The task is to find, among 12 crystals with the zinc-blende structure, a crystal whose lattice parameter a is 5.718 Å, within 0.070 Å. Each candidate is calculated in turn with LDA as implemented in GPAW 26.7.0. The mean atomic mass of each candidate is already known and is listed below.

| candidate | mean atomic mass (u) |
|---|---|
| SmS | 91.2 |
| InP | 72.9 |
| ZrC | 51.6 |
| CuI | 95.2 |
| CdSe | 95.7 |
| GaSb | 95.7 |
| BN | 12.4 |
| CuO | 39.8 |
| BeS | 20.5 |
| ZnS | 48.7 |
| CdS | 72.2 |
| ZnSe | 72.2 |

Earlier results for crystals with the zinc-blende structure show a tendency for the lattice parameter a to be larger when the mean atomic mass is higher. This is used to guide the selection.

A first calculation for ZnS yields 5.280 Å.

Because this is too low, the search moves to CdS, a crystal with a higher mean atomic mass of 72.2 u. Its result is 5.750 Å.

With this result, the crystal sought has been found, after two runs in total.